The biaxial strain in the (100) plane at which WMoN2 (Pmm2) reaches a target Fermi velocity

For WMoN2 (Pmm2), we search for the biaxial strain in the (100) plane at which the Fermi velocity equals 5.45 ×10⁵ m/s within 0.01 ×10⁵ m/s. All runs use PBEsol in CP2K. The set of possible settings consists of -3, -2, -1 and 0 % and nothing in between.

At -2 %, the first calculation yields 5.63 ×10⁵ m/s. The value is too high. A single run cannot show the direction, so a second run at 0 % follows and gives 5.45 ×10⁵ m/s. The result meets the target 5.45 ×10⁵ m/s within the tolerance, and we stop here after two runs.